Finding the pressure at which TaVO5 (I4mm) reaches a target lattice parameter a

The question: at which pressure does the lattice parameter a of TaVO5 (I4mm) reach 5.072 Å, within 0.001 Å? We answer it with PET-MAD-S 1.6+D3(BJ) calculations in UPET. Runs are possible only at 0, 2, 4 and 6 GPa.

The first run is at 6 GPa. It gives 5.054 Å. So far the value is too low. Physics helps here: pressure usually shortens the lattice parameters. The next run therefore uses 2 GPa and gives 5.072 Å. The result lies within the tolerance, so the search is over.